Search over strain along [110] under uniaxial stress for the target uniaxial stress of SiO2 (rutile)

The task is to determine the strain along [110] under uniaxial stress that brings the uniaxial stress of SiO2 (rutile) to 5.7 GPa within 1.0 GPa. All runs use r2SCAN+rVV10 in VASP. Calculations can be carried out for -2, -1, +1 and +2 % only, and at no other setting.

A first calculation at -2 % returns -13.5 GPa. The current value is too low. Since more stretching needs more tensile stress, the next run uses +1 %. It gives 5.9 GPa.

This satisfies the tolerance, so no further runs are needed. Total: two runs. Interpolated between runs, the value would be exactly 5.7 GPa at roughly +0.97 %.